The aim is to locate the pressure for which MgHgCl4 (P-4m2) has a band gap of 2.839 eV, accurate to 0.010 eV, and VASP 6.6.1 calculations at the r2SCAN+D4 level serve this purpose. In practice this question can only be addressed at 0, 1, 2 and 4 GPa, since these are the only settings at which runs are possible.

The opening run is made at 2 GPa and returns 2.554 eV. The first value undershoots, and to learn which way to proceed a run at 4 GPa is added, which gives 2.552 eV.

The last step went the wrong way, so the next run is made on the other side, at 1 GPa, giving 2.584 eV. Since the change so far is in the right sense but too small, the calculation is repeated further along at 0 GPa and yields 2.838 eV. Since this meets the target of 2.839 eV within the tolerance, the search ended here, having required four runs in all.